Finding the biaxial strain in the (100) plane at which Al2CoNi (P4/mmm) reaches a given mean nearest-neighbour distance

In this exercise we look for the biaxial strain in the (100) plane at which Al2CoNi (P4/mmm) has a mean nearest-neighbour distance of 2.4201 Å, within 0.0010 Å. The calculations are done with LDA in CP2K. Only the settings -1.2, 0, +1.2 and +2.4 % are open to calculation, so the search proceeds over this list alone.

Starting at 0 %, we find 2.4251 Å. At this stage the value is too high. It is known that stretching a crystal usually moves its atoms apart, and so the setting -1.2 % should bring the value closer to the target. The run gives 2.4195 Å. The result is within the tolerance of the target, so we stop here, having made two runs.